Which of 11 crystals that contain tantalum has a formation energy of -0.499 eV/atom, to within 0.100 eV/atom? To answer this, the formation energy is calculated candidate by candidate with PBE, using VASP.

For each candidate, the mean nearest-neighbour distance is already known from previous calculations, as the table shows.

\begin{tabular}{lr}
\hline
candidate & mean nearest-neighbour distance (Å) \\
\hline
HfTa2V4N7 (C2/m) & 2.0523 \\
TaAl2Ni (I-4m2) & 2.6931 \\
TaC (P3m1) & 2.0842 \\
Ta3NbO10 (P4mm) & 1.9189 \\
TaNbSe5 (I4mm) & 2.4512 \\
HfTa3C4 (Pmmm) & 2.2453 \\
TaNO (C2/m) & 1.9580 \\
HfTaSiC (R3m) & 2.3500 \\
Ti2TaSiC2 (P6\_3mc) & 2.2345 \\
ZrTaNbO6 (P3m1) & 2.1207 \\
Ta3NbP4 (Pmmm) & 2.5124 \\
\hline
\end{tabular}

In earlier results for crystals that contain tantalum, those with a larger mean nearest-neighbour distance have mostly shown a higher formation energy too, and the selection of candidates relies on this.

The search starts with Ta3NbO10, whose formation energy is calculated to be -2.710 eV/atom. To raise the value toward the target, a crystal with a larger mean nearest-neighbour distance is chosen next: Ta3NbP4, at 2.5124 Å, which gives -0.484 eV/atom. That agrees with the target of -0.499 eV/atom closely enough, so this is the crystal in question, and the search stops.